This section identifies which of 13 crystals of space group P4/mmm that contain nitrogen reaches a Debye temperature of 192.43 K to within 10.00 K. Each candidate is calculated in turn with MACE-MPA-0 in MACE.

For each candidate, the mean atomic mass is available in advance, as listed below.

| candidate | mean atomic mass (u) |
|---|---|
| ZrGeN2 | 48 |
| NbSiCN | 37 |
| Sc2CN | 29 |
| HfCrCN | 64 |
| ZrNbCN | 53 |
| Fe2Co2N | 49 |
| HfTiN2 | 64 |
| Zr2Ta2PC2N | 77 |
| VCrCN | 32 |
| Mn6ZnHgCN | 62 |
| Sc2PN | 34 |
| LiAu2N | 104 |
| ZrCrN2 | 43 |

The choice of candidates follows a trend from earlier results for crystals of space group P4/mmm that contain nitrogen: a higher mean atomic mass mostly comes with a lower Debye temperature.

The first candidate is HfCrCN, with a calculated Debye temperature of 592.86 K. The value is too high. We therefore turn to LiAu2N, whose mean atomic mass is higher at 104 u, and obtain 191.29 K. This matches the target of 192.43 K, so the search ends with this crystal.